This exercise looks for a defect formation energy of 3.2 eV, within 0.1 eV, among 12 carbon vacancies. Candidates are run one after the other with LDA in the unnamed plane-wave code. The following table gives the outward shift of the neighbours of the candidates, taken from earlier calculations.

| candidate | crystal structure | defect | mean outward shift of neighbours (Å) |
|---|---|---|---|
| SiSn3C4 | P-43m | C vacancy, cell of 31 atoms | −0.042 |
| Si3GeSnC3 | P3m1 | C vacancy (site 1 of 3), cell of 31 atoms | −0.213 |
| K2PdC2 | P-3m1 | C vacancy, cell of 29 atoms | −0.673 |
| Ta4GeC3 | P-43m | C vacancy, cell of 63 atoms | −0.144 |
| TaNbC2 | P-6m2 | C vacancy (next to 2 Nb and 3 Ta), cell of 47 atoms | −0.016 |
| Al4C3 | R-3m | C vacancy (5-fold site), cell of 27 atoms | 0.001 |
| CaCN2 | R-3m | C vacancy, cell of 51 atoms | −0.594 |
| Hf4CN2 | I4/mmm | C vacancy, cell of 34 atoms | 0.027 |
| Si7SnC8 | F-43m | C vacancy (next to 3 Si and 1 Sn), cell of 31 atoms | −0.027 |
| Nb4P3C | P3m1 | C vacancy (site 2 of 2), cell of 47 atoms | 0.149 |
| Hf5NbC6 | P-3m1 | C vacancy (site 1 of 3), cell of 47 atoms | 0.064 |
| HfTa2C3 | Immm | C vacancy (site 1 of 2), cell of 29 atoms | 0.085 |

Within carbon vacancies, earlier results show that the defect formation energy is mostly lower when the outward shift of the neighbours is larger. Candidates are chosen with this in mind. We start with the C vacancy in Ta4GeC3 and obtain a defect formation energy of 1.5 eV. We need a higher value and therefore a smaller outward shift of the neighbours. The next candidate, the C vacancy in K2PdC2 (−0.673 Å), yields 3.6 eV. Drawing a straight line through the last two results gives an outward shift of the neighbours of about −0.572 Å for the target. Next, then, is the C vacancy in CaCN2 (−0.594 Å), with 3.3 eV. This is the crystal the search was looking for.